We want to find the strain along [1-100] under uniaxial stress at which GaSe (R3m) has a uniaxial stress of 1.370 GPa, give or take 0.200 GPa. The runs use HSE06+D3 in VASP. Keep in mind that calculations can be run only at -2, -1, +1 and +2 %, so the answer has to be one of these settings.

At +1 %, the first calculation gives 0.930 GPa. The result so far is too low, and more stretching needs more tensile stress. On that basis the search continues with +2 %, which returns 1.776 GPa. This search finds no suitable setting. The results for +1 % and +2 % lie on opposite sides of 1.370 GPa, and neither is within the tolerance. The nearer is +2 %, at 1.776 GPa. If the result changes linearly between them, the target corresponds to about +1.5 %.